## Searching crystals that contain mercury for a wanted minimum direct gap

The question was which of 8 crystals that contain mercury had a minimum direct gap of 1.9 eV, within 0.1 eV. We calculated the minimum direct gap one candidate at a time, with LAK in VASP. We did not relax the structures here. That had been done earlier with HSE06.

For each candidate, the mean atomic mass was known in advance. The table gives it.

```
candidate   structure  mean atomic mass (u)
MgHg2PbTe4        R3m                   143
Al4HgAs4Se        R3m                    69
ZnHg2PbTe4        R3m                   148
BeHg2PbTe4        R3m                   141
AlHgNO           Pmma                    64
Cd4HgTe4Se        R3m                   124
Mg3Hg2Se5       I-4m2                    87
Mg5HgSe2S4       P3m1                    51
```

The choice followed earlier results for crystals that contain mercury. In these, the minimum direct gap was mostly smaller where the mean atomic mass was higher.

A first calculation on Mg3Hg2Se5 gave a minimum direct gap of 1.2 eV. The value fell short, so we moved to a lower mean atomic mass. Mg5HgSe2S4, at 51 u, gave 1.9 eV. This was the one. It met the target of 1.9 eV, and the search ended after two runs.